The question is which of 9 crystals that contain fluorine has a band gap of 5.5 eV, within 0.3 eV. The band gap is calculated for one candidate at a time, with WC in Elk. All structures had already been relaxed with PBEsol. This is a different method from the one used for the values.

We know the mean atomic mass of each candidate in advance. The table shows these values.

| candidate | mean atomic mass (u) |
|---|---|
| CsCdF3 (cubic perovskite) | 60 |
| ScF3 (ReO3 type) | 25 |
| BaLiF3 (cubic perovskite) | 40 |
| KF (rock salt) | 29 |
| Hg3NF3 (Pm-3m) | 96 |
| KNa3F4 (Pm-3m) | 23 |
| TaO2F (P4/mmm) | 58 |
| Dy2CF2 (P-3m1) | 75 |
| HgF2 (fluorite) | 80 |

Earlier results for crystals that contain fluorine show a pattern. Those with a higher mean atomic mass mostly have a smaller band gap. This guides our choice among them. We start with Hg3NF3. The calculation gives 0.0 eV. This result is too low. A crystal with a lower mean atomic mass is tried next. That is TaO2F, with a mean atomic mass of 58 u. It gives 1.5 eV. The value lies below the target. So the next candidate should have a lower mean atomic mass. We take KNa3F4, whose mean atomic mass is 23 u. The result is 5.6 eV. The value meets the target of 5.5 eV. The search ends with this crystal.